For Y2PF3 (Cmmm), we look for the pressure at which the mean nearest-neighbour distance comes to 2.2389 Å, allowing 0.0020 Å either way. We use PBEsol in SIESTA for each calculation. Only the settings 0, 2, 4 and 6 GPa can be used for the runs, so we have to pick from this list.

Our first run is at 0 GPa. It gives 2.2561 Å.
Our result is too high, so we need to move the setting. We know that pressure usually brings the atoms closer together. That points us to 4 GPa, which gives 2.2230 Å.
The linear estimate from the last two runs is about 2.1 GPa. The closest setting we can use is 2 GPa, which gives 2.2384 Å.
We have hit the target of 2.2389 Å closely enough, so no more runs are needed. In total the search took three runs.

The runs described so far are gathered in the table below, from first to last.

| pressure (GPa) | mean nearest-neighbour distance (Å) |
|---|---|
| 0 | 2.2561 |
| 4 | 2.2230 |
| 2 | 2.2384 |